### Finding a crystal with a chosen substitution energy among point defects in crystals that contain carbon

For a set of 11 point defects in crystals that contain carbon, the task is to find one with a substitution energy of 9.416 eV, within 0.200 eV. Candidates are calculated one by one with PBEsol in Quantum ESPRESSO 7.5.

The table below lists the change in volume per atom of every candidate, taken from earlier calculations.

```
candidate	crystal structure	defect	change in volume (%)
TiC	rock salt	Bi-doped, cell of 32 atoms	3.7
Si2PbC3	P3m1	Ga-doped, cell of 36 atoms	0.9
Si4GeC3	P-43m	B-doped, cell of 32 atoms	-3.7
ZrNb3C4	R-3m	P-doped, cell of 32 atoms	2.8
Si6Ge5C	P3m1	Al-doped, cell of 36 atoms	0.4
Ti4C3	R-3m	Zn-doped, cell of 28 atoms	-0.6
Si3Ge2C	P3m1	As-doped, cell of 24 atoms	0.4
MoSiC2	P3m1	N-doped, cell of 48 atoms	-0.4
TiVCN	R3m	Nb-doped, cell of 28 atoms	1.2
TiTaCN	R3m	P-doped, cell of 28 atoms	3.5
Ti2Si3C5	Cm	B-doped, cell of 30 atoms	1.2
```

The next candidate was chosen using a trend from earlier results for point defects in crystals that contain carbon: a larger change in volume per atom mostly goes with a higher substitution energy.

1. The first candidate is As-doped Si3Ge2C, and its substitution energy comes out as −0.103 eV.
2. This is too low, so a crystal with a larger change in volume per atom is next: Bi-doped TiC, whose change in volume per atom is 3.7 %. It gives 9.310 eV.

This crystal is therefore the one the search was looking for.